Which of 10 crystals that contain indium has an elastic constant C12 of 129.4 GPa, within 5.0 GPa? Candidates are calculated one at a time with PBEsol in GPAW 26.7.0.

Previous calculations give these volumes per atom for the candidates.

| candidate | structure | volume per atom (Å³) |
|---|---|---|
| InTlI2 | P4/mmm | 34.8 |
| Li2InCd | Heusler | 17.8 |
| ScAl2InO6 | P-3m1 | 10.7 |
| ZnGaInSe4 | I-4 | 24.9 |
| InBAsP | R3m | 19.1 |
| InP | zinc blende | 25.3 |
| NaInTe2 | I4/mcm | 29.9 |
| LiIn2Ir | Heusler | 16.7 |
| GaInAs2 | I-42d | 25.4 |
| Cs2NaInCl6 | Fm-3m | 28.8 |

Guiding the choice: in earlier results for crystals that contain indium, those with a larger volume per atom mostly had a lower elastic constant C12. First candidate: InBAsP, with an elastic constant C12 of 45.2 GPa. Too low. Next is ScAl2InO6, which has a smaller volume per atom (10.7 Å³), giving 155.3 GPa. With the value too high, LiIn2Ir comes next for its larger volume per atom of 16.7 Å³, and it gives 107.8 GPa. Ending the search at this point. The runs made so far, read together with the search rule, place the volume per atom of the wanted crystal between 10.7 Å³ and 16.7 Å³. No candidate left untried has a volume per atom in that interval. The nearest we came was LiIn2Ir's value of 107.8 GPa.